A formation energy of -1.2347 eV/atom, to within 0.0500 eV/atom, is the aim of a search among 9 crystals of space group Imm2. Candidates are calculated one at a time with r2SCAN in GPAW.

Values of the volume per atom, obtained in earlier calculations, are given for each candidate in the following table.

| candidate | volume per atom (Å³) |
|---|---|
| TiSi2GeO8 | 8.9 |
| Si2Ge2SnC | 19.1 |
| Hg5Te4Se | 34.3 |
| GaIn2As3 | 26.4 |
| SiGe9 | 22.6 |
| AlGa2As3 | 22.9 |
| TiMoN2 | 9.8 |
| Au2GeSe3 | 25.5 |
| KRu2BiO6 | 12.1 |

For crystals of space group Imm2, a larger volume per atom has mostly been found together with a higher formation energy. The next candidate is chosen on this basis.

AlGa2As3 is calculated first and yields -0.5137 eV/atom.

This is too high, so a crystal with a smaller volume per atom is taken next: Si2Ge2SnC, with 19.1 Å³. It gives 0.1784 eV/atom.

With Si2Ge2SnC, the search moves away from the target despite the rule of thumb, indicating that the volume per atom is not all that counts. Further candidates are considered. As the value is too high, TiSi2GeO8 is calculated next, its volume per atom being smaller at 8.9 Å³. The result is -2.6148 eV/atom.

From a linear estimate through the last two results, the target corresponds to a volume per atom of about 13.9 Å³. The closest remaining candidate is KRu2BiO6, with 12.1 Å³, which yields -1.2337 eV/atom.

This crystal is therefore the one sought, and the search is ended.